Using GPAW with PBE, we search for the biaxial strain in the (001) plane that brings the mean nearest-neighbour distance of ZnCd3Se3S (Pm) to 2.530 Å within 0.001 Å. The accessible settings are restricted to 0, +0.8, +1.6 and +2.4 %.

Starting from +1.6 %, the calculation gives 2.541 Å. +0.8 % is chosen next because the value is too high and stretching a crystal usually moves its atoms apart. This run gives 2.535 Å. Drawing a straight line through the last two results points to about +0.13 %. The run at 0 %, closest to this, gives 2.529 Å. This value falls inside the tolerance, which concludes the search.